**SiGe (C2/c): pressure required for a given volume per atom**

Task: find the pressure at which the volume per atom of SiGe (C2/c) reaches 21.10 Å³, within 0.02 Å³. Calculations use r2SCAN in VASP. No settings other than 0, 0.5, 1, 1.5 and 2 GPa can be run.

Run 1 at 0 GPa: 21.33 Å³.
Status: the value is too high. It is known that pressure lowers the volume per atom. Setting 0.5 GPa lies on the side this indicates, and its result is 21.21 Å³.
By a linear estimate the target lies at about 0.96 GPa. The nearest setting, 1 GPa, is run next and gives 21.09 Å³.
The search ends here, since the result is close enough to the target. Total: three runs.